Out of 11 crystals of space group Cm, we want the one with a maximum zone-centre phonon frequency without LO shift of 271 cm⁻¹, within 10 cm⁻¹. Candidates are calculated in turn with PET-OMat-S, using UPET. The table shows the mean nearest-neighbour distance of every candidate, taken from earlier calculations.

```
candidate	mean nearest-neighbour distance (Å)
AlGa5As3P3	2.4095
IrTeS	2.4766
Zr5Hf2CN6	2.2631
TiWSnTe6	2.7779
SiGe11	2.4717
Sc5AlInN7	2.1982
Cd5SeS4	2.5814
Ga5SbAs2P4	2.4187
Ga3InAsN3	2.0742
Hf2SiC3	1.8753
Li3Fe3Se4	2.4985
```

The choice follows a trend seen for crystals of space group Cm. Earlier results show that a larger mean nearest-neighbour distance mostly comes with a lower maximum zone-centre phonon frequency without LO shift.

The first candidate is Sc5AlInN7, and its maximum zone-centre phonon frequency without LO shift comes out as 642 cm⁻¹.

Too high. We move to a larger mean nearest-neighbour distance and take Cd5SeS4, with 2.5814 Å, which gives 276 cm⁻¹.

That is close enough to 271 cm⁻¹. This crystal is the answer, and the search took two runs.